**Locating a chosen longitudinal speed of sound within crystals that contain selenium**

To find which of 8 crystals that contain selenium has a longitudinal speed of sound of 6.69 km/s within 0.06 km/s, I calculated the candidates one by one with PBE in the unnamed plane-wave code.

The table below gives the volume per atom of every candidate, taken from earlier calculations.

```
candidate,structure,volume per atom (Å³)
ZnCd3Te2Se2,Fmm2,31.147
ZnCd5SeS5,P3m1,25.632
CdPbSe2,R-3m,26.640
Cd2HgSe2S,I-4m2,28.748
ZnHg2Se3,C2,27.243
Na3Li5Se4,P-43m,21.566
GeSe2,I-42d,29.626
Sc4SeS2O3,C2,16.535
```

I picked the next candidate using a trend seen in earlier results for crystals that contain selenium, where those with a larger volume per atom mostly have a lower longitudinal speed of sound. For the first candidate, CdPbSe2, the calculation gives 3.32 km/s. To raise the result, I turned to Sc4SeS2O3, which has a smaller volume per atom of 16.535 Å³. Its result is 6.68 km/s. This crystal is therefore the one I was looking for.